For ZnTe (zinc blende), we look for the biaxial strain in the (001) plane giving a phonon-limited electron mobility at 300 K in the strained plane of 1418 cm²/(V s), accepting results within 3 cm²/(V s). The calculations use PBEsol in Quantum ESPRESSO. The mobility also draws on other calculations: HSE06 bands from VASP, and GGA electron–phonon couplings from Quantum ESPRESSO. Calculations can be carried out only at -0.8, 0, +0.8 and +1.6 %, so any answer is restricted to these settings.

A first calculation at 0 % returns 1432 cm²/(V s). Too high. A single run cannot indicate the direction of change, so we try +0.8 % next, which gives 1418 cm²/(V s). With this value inside the tolerance, the workflow finishes.